**FeCo3 (Pmm2): setting density by biaxial strain in the (001) plane**

Goal: find the biaxial strain in the (001) plane at which the density of FeCo3 (Pmm2) reaches 8.961 g/cm³, within 0.010 g/cm³. Calculations with CHGNet 0.3.0 in the chgnet package. The available settings are -1, -0.5, 0, +0.5 and +1 %, and no others can be run.

At 0 % the result is 8.843 g/cm³. As stretching a crystal usually lowers its density, a value that is too low calls for a step toward -0.5 %. That run gives 8.904 g/cm³. Straight-line estimate: -0.97 %. Next run at -1 %, the nearest available, returns 8.963 g/cm³. That meets the target of 8.961 g/cm³ within tolerance. Search closed after three runs.

The table gives all runs described here, in chronological order.

```
strain (%)  density (g/cm³)
0                     8.843
-0.5                  8.904
-1                    8.963
```